### Biaxial strain in the (001) plane as a means of setting the mean nearest-neighbour distance of BaTiO3 (cubic perovskite)

This section determines the biaxial strain in the (001) plane at which BaTiO3 (cubic perovskite) attains a mean nearest-neighbour distance of 2.1297 Å, within 0.0020 Å, using r2SCAN calculations carried out in VASP 6.6.1. Calculations are available at -2.4, -1.6, -0.8 and 0 % and at no other settings.

The search opens with a run at 0 %, which gives 2.1644 Å. It is known that stretching a crystal usually moves its atoms apart. Given a value that is too high, the search turns to −0.8 %, where the result is 2.1526 Å. Fitting a straight line to the last two runs gives an estimate of about −2.35 % for the target. With −2.4 % as the nearest available setting, the result is 2.1294 Å. Since this falls within the tolerance, the search is complete.